## Adjusting biaxial strain in the (0001) plane to reach a target maximum atomic spin moment in VSn4SeS9 (P3m1)

This search looks for the biaxial strain in the (0001) plane that brings the maximum atomic spin moment of VSn4SeS9 (P3m1) to 1.21 μB within 0.01 μB. All runs use LDA in GPAW. Before these calculations, all structures were relaxed with PBE+D3(BJ). For now, the runs are limited to the settings -2.4, -1.2, 0, +1.2 and +2.4 %.

Starting at −2.4 %, the calculation gives 1.03 μB.

Too low at the extreme setting means the remaining settings are all on one side. The next run uses 0 % and returns 1.10 μB.

From the last two runs, a straight line puts the target at about +3.8 %. Closest to that is +2.4 %, with a result of 1.21 μB.

That is close enough to 1.21 μB, and the search stops after three runs.